To find the share of Si replaced by Sb at which Ti3TaSi8 (Amm2) has a lattice parameter b of 3.58 Å (within 0.01 Å), I ran a series of SevenNet-0 calculations with SevenNet. Keep in mind that the available settings are limited to 0, 4.17, 6.25 and 12.5 %.

At 6.25 %, the first result is 3.62 Å. That is too high, and since a single run does not show which way to go, a second run was made at 4.17 %, giving 3.60 Å. The last step went the right way but not far enough, so the next run is further on at 0 %, giving 3.58 Å. That is within the tolerance of the target, so the search stops here.